A search of crystals that contain lead for a given effective electron mass

Problem: find one of 15 crystals that contain lead with an effective electron mass of 1.16 mₑ, allowing 0.04 mₑ. Calculations use rSCAN in VASP 6.6.1, one candidate at a time.

Earlier calculations give the following values of band gap for the candidates.

```json
[
  {"candidate": "BaCa2PbBiSbS (I4mm)", "band gap (eV)": 0.60},
  {"candidate": "Zr2SnPb3O9 (Amm2)", "band gap (eV)": 3.23},
  {"candidate": "ZrSnPb2O6 (Fm-3m)", "band gap (eV)": 3.03},
  {"candidate": "HgPbS2 (R-3m)", "band gap (eV)": 0.31},
  {"candidate": "BaW2PbO8 (I-4)", "band gap (eV)": 4.00},
  {"candidate": "MgPbP2 (I-42d)", "band gap (eV)": 0.74},
  {"candidate": "TaPb2BiO6 (Amm2)", "band gap (eV)": 1.87},
  {"candidate": "PbCl2 (fluorite)", "band gap (eV)": 3.78},
  {"candidate": "TlPbI3 (cubic perovskite)", "band gap (eV)": 1.58},
  {"candidate": "CdPbS2 (P3m1)", "band gap (eV)": 1.44},
  {"candidate": "HfTiPb2O6 (R3m)", "band gap (eV)": 2.88},
  {"candidate": "ZrSnPb2O6 (P4mm)", "band gap (eV)": 2.77},
  {"candidate": "LiRePb2O6 (Fm-3m)", "band gap (eV)": 1.41},
  {"candidate": "SnPbBi2O6 (R-3)", "band gap (eV)": 1.99},
  {"candidate": "CaMgPb2P4 (I-4)", "band gap (eV)": 0.76}
]
```

For crystals that contain lead, earlier results indicate that the effective electron mass is mostly larger where the band gap is larger. The choice of candidates follows this trend. Start with SnPbBi2O6. The result is 0.66 mₑ. The result is below target, so a larger band gap is called for. PbCl2 has 3.78 eV and comes out at 0.47 mₑ. This departs from the rule of thumb, since the result for PbCl2 moved away from the target. The band gap is not all that counts. The search continues. With the result too low, the search turns to a larger band gap. BaW2PbO8, with 4.00 eV, gives 1.16 mₑ. Since this agrees with the target 1.16 mₑ, the crystal sought has been found.